Among 12 crystals of the CsCl type, one is sought whose elastic constant C12 equals 150 GPa to within 5 GPa. Candidates are calculated one by one with PW91 in SIESTA. The table lists the mean nearest-neighbour distance of each candidate, taken from earlier calculations.

| candidate | mean nearest-neighbour distance (Å) |
|---|---|
| FePd | 2.643 |
| FeCo | 2.470 |
| LiMg | 2.975 |
| LiHg | 2.824 |
| LaAg | 3.285 |
| MgAg | 2.879 |
| TiAu | 2.831 |
| CuPd | 2.611 |
| AlIr | 2.618 |
| MgAu | 2.851 |
| ZnAg | 2.740 |
| ZrCu | 2.820 |

Previous results for crystals of the CsCl type relate the two properties. Those with a larger mean nearest-neighbour distance mostly have a lower elastic constant C12, and this directs the choice.

The calculation for LiMg, the first candidate, yields 23 GPa. The result falls short of the target. The next candidate should have a smaller mean nearest-neighbour distance, and FeCo, at 2.470 Å, is chosen. It yields 158 GPa. A value above the target calls for a larger mean nearest-neighbour distance. The choice is CuPd, whose mean nearest-neighbour distance is 2.611 Å, and its result is 148 GPa. The target was 150 GPa. This crystal meets it within the tolerance, so the search stops here.